Screening crystals that contain hafnium for a chosen mean nearest-neighbour distance

Let's find a crystal among 12 crystals that contain hafnium whose mean nearest-neighbour distance is 1.984 Å, within 0.020 Å. We run MACE with MACE-MPA-0+D3(BJ) on one candidate at a time.

To guide the choice we have the mean atomic mass for all candidates, as listed here.

```
candidate              mean atomic mass (u)
HfSi2SnO8 (Immm)                      40.11
Ba2ZrHfO6 (Fm-3m)                     64.04
La2Hf3Ag2O10 (I4/mmm)                 69.94
BaHfAl2O6 (I-42m)                     46.58
Sr2HfTiO6 (P4mm)                      49.76
HfTi2SnO8 (Imm2)                      43.41
Zr2Hf3S10 (C2/m)                      69.23
HfPbBi2O6 (R3)                        89.96
HfGeO4 (P-4m2)                        52.52
Zr3Hf3Ti2O16 (C2)                     48.37
BaSrHf2O6 (Imm2)                      67.79
HfSeS (P2/m)                          96.51
```

To choose the next candidate, we lean on earlier results for crystals that contain hafnium, which show that those with a higher mean atomic mass mostly have a larger mean nearest-neighbour distance. We start with Sr2HfTiO6, and its mean nearest-neighbour distance comes out as 2.095 Å. Too high. HfTi2SnO8, whose mean atomic mass is 43.41 u, is lower in mean atomic mass and gives 1.976 Å. This result is close enough to 1.984 Å, which makes it the crystal we were after.